## Finding the strain along [100] under uniaxial stress at which GeSnSe2 (Pmc2_1) reaches a set transverse strain

Question: at which strain along [100] under uniaxial stress does the transverse strain of GeSnSe2 (Pmc2_1) reach 0.9 %, within 0.1 %? I answer it with rev-vdW-DF2 calculations in VASP 6.6.1. Runs are possible at -2, -1, +1 and +2 % only, so I have to work with those points.

At -1 % the first run gives 0.4 %. A crystal that is stretched in one direction usually shrinks across it. With the current value too low, that points me to -2 %, and the run there gives 0.9 %. That is inside the tolerance, and I need no further runs.